We used Quantum ESPRESSO with rev-vdW-DF2 to work out which pressure gave SiSn2C (R3m) a volume per atom of 19.230 Å³, allowing 0.080 Å³ either way. Only the settings 0, 2, 4 and 6 GPa are admissible for the calculations.

Our first try was at 0 GPa, which came out at 20.374 Å³. At this point the value was too high. We knew that pressure lowers the volume per atom, so we moved to 4 GPa, which gave 19.225 Å³. This was close enough to 19.230 Å³, so no further runs were needed.